## Adjustment of biaxial strain in the (001) plane toward a set strain normal to the plane for HfTiO4 (Pc)

The aim was to find the biaxial strain in the (001) plane at which the strain normal to the plane of HfTiO4 (Pc) reached 1.0 %, within 0.1 %. Calculations with PBE in VASP were used. Runs were possible only at -1, -0.5, +0.5 and +1 %.

Run 1 was made at +1 % and gave -1.0 %. The value so far was too low. Since a crystal that is stretched in a plane usually gets thinner across it, the next run used +0.5 %, which gave -0.5 %.

The last two results, joined by a straight line, pointed to about -1.00 %. The nearest setting was -1 %, which gave 1.0 %. The tolerance was met at this point, and the search for 1.0 % was complete.